Among 12 sheets that contain zirconium, we look for an ionisation energy of 7.041 eV within 0.050 eV, calculating one candidate after another with optB88-vdW in CP2K.

For each candidate, the mean nearest-neighbour distance is known from earlier calculations and is shown below.

| candidate | form | mean nearest-neighbour distance (Å) |
|---|---|---|
| ZrHfSe2S2 | single layer | 2.5968 |
| ZrHfSnS6 | single layer | 2.5303 |
| ZrSe2 | single layer | 2.7122 |
| ZrHfS4 | 3 layers | 2.5546 |
| ZrO2 | single layer | 2.1292 |
| ZrSeS | single layer | 2.6217 |
| Zr2HfTiSe8 | 2 layers | 2.6443 |
| ZrNCl | single layer | 2.3522 |
| ZrHf2S6 | single layer | 2.5515 |
| ZrHfSnSe6 | single layer | 2.6742 |
| ZrHfSnSeS5 | single layer | 2.5531 |
| Zr2PtSnS8 | single layer | 2.4891 |

The choice is guided by earlier results for sheets that contain zirconium: where the mean nearest-neighbour distance is larger, the ionisation energy is mostly lower.

First, ZrHf2S6: the result is 6.806 eV. To raise the value, the next candidate has a smaller mean nearest-neighbour distance. This is Zr2PtSnS8 at 2.4891 Å, giving 6.565 eV. Against the rule of thumb, Zr2PtSnS8 took the value further from the target. The mean nearest-neighbour distance alone does not decide the outcome, and we go on. To raise the value, the next candidate has a smaller mean nearest-neighbour distance. This is ZrNCl at 2.3522 Å, giving 7.018 eV. That meets the target of 7.041 eV within the tolerance. The search ends here, after three runs.